The task is to set the biaxial strain in the (001) plane so that the density of TiSi (Cmmm) is 4.56 g/cm³, give or take 0.01 g/cm³. We use PET-OMAD-S calculations in UPET. Only the following settings are possible for the runs: -1.5, 0, +1.5 and +3 %.

At 0 %, the first run gives 4.47 g/cm³.

The value so far is too low. We know that stretching a crystal usually lowers its density. So the next run used -1.5 %. It gave 4.56 g/cm³.

So the target of 4.56 g/cm³ is met within the tolerance. It took two runs.